The mean nearest-neighbour distance of Cr3PtN (Pm-3m) depends on the biaxial strain in the (111) plane. Runs with PBE in VASP are used to find where it comes to 2.077 Å, within 0.001 Å. Runs can only be done at 0, +1.2, +2.4 and +3.6 %. Nothing in between is available.

We start at +3.6 % and obtain 2.098 Å.

So far the result is too high. It is known that stretching a crystal usually moves its atoms apart. This points to +2.4 % as the next setting, and it gives 2.090 Å.

A straight line through the last two runs reaches the target at about +0.5 %. The nearest available setting is 0 %, which gives 2.076 Å.

This meets the tolerance, which ends the search after three runs.